Search for the share of Ga replaced by In that gives GaSb (zinc blende) the wanted volume per atom

The aim is to find the share of Ga replaced by In at which GaSb (zinc blende) has a volume per atom of 34.0 Å³ (within 0.3 Å³), using PBEsol calculations carried out with VASP. Only the settings 0, 25, 50, 75 and 100 % were accessible in the calculations.

Starting at 75 %, the calculation yields 33.1 Å³.

This is below the target, and since a single run does not show which direction to take, a second run follows at 50 %, giving 31.5 Å³.

From a straight line through the two most recent results, the target should be met at roughly 89 %. At 100 %, the nearest available setting, the result is 34.7 Å³.

Although 34.0 Å³ falls between the results for the neighbouring settings 75 % and 100 %, neither comes within the tolerance. Of the two, 100 % is closer, giving 34.7 Å³. Interpolating linearly between them places the target at about 89 %.